Selecting from crystals that contain niobium by effective electron mass

Which of 8 crystals that contain niobium has an effective electron mass of 0.287 mₑ, within 0.070 mₑ? We calculated the effective electron mass with WC in GPAW, one candidate at a time. Before these calculations, the structures were relaxed with r2SCAN. We list below the band gap of each candidate. The values come from earlier calculations.

```
candidate   structure  band gap (eV)
BaLiTiNbO6      F-43m            1.7
K2TaNbO6           Cm            2.1
Cs3NbO8         I-42m            2.9
LaYTaNbO8          P2            3.5
Na3NbO8         I-42m            2.7
NbVAg2O6        Fm-3m            0.3
KBaTiNbO6       F-43m            1.6
Sr2NbBiO6        Amm2            3.3
```

The choice of candidates followed a trend from earlier results for crystals that contain niobium. In these, the band gap and the effective electron mass mostly rise together.

The first calculation, for LaYTaNbO8, gives 2.308 mₑ. The value is too high. The next candidate, KBaTiNbO6, has a smaller band gap of 1.6 eV and gives 0.474 mₑ. To lower the result, we chose NbVAg2O6, whose band gap is smaller (0.3 eV). This gives 0.270 mₑ. NbVAg2O6 meets the target with 0.270 mₑ, after three runs.